**Screening crystals that contain calcium for a wanted band gap**

Goal: find, among 9 crystals that contain calcium, a crystal whose band gap is 5.554 eV give or take 0.200 eV. Method: PBE+D3, code: VASP, one crystal per run. The atomic positions and cell shapes used here were obtained earlier with PBE.

Each candidate's mean atomic mass is known in advance and given below.

| candidate | mean atomic mass (u) |
|---|---|
| CaGaGeH (P3m1) | 45.86 |
| SrCaNCl (R3m) | 44.29 |
| CaF2 (fluorite) | 26.02 |
| CaGa3Si (I4mm) | 55.47 |
| SrCaCu2Se4 (P4/mmm) | 71.33 |
| Ca2In2O5 (Ima2) | 43.31 |
| CaMgS2 (R-3m) | 32.13 |
| CaClF (P6_3/mmc) | 31.51 |
| CaPbO2 (Pmma) | 69.82 |

For crystals that contain calcium, earlier results show a band gap that is mostly smaller where the mean atomic mass is higher. We let this guide which candidate to try. For CaF2, the first candidate, the band gap is 7.110 eV. The result is above the target. We move to a higher mean atomic mass and pick CaClF (31.51 u), which gives 5.546 eV. That is close enough to 5.554 eV, and this crystal is the one we were after.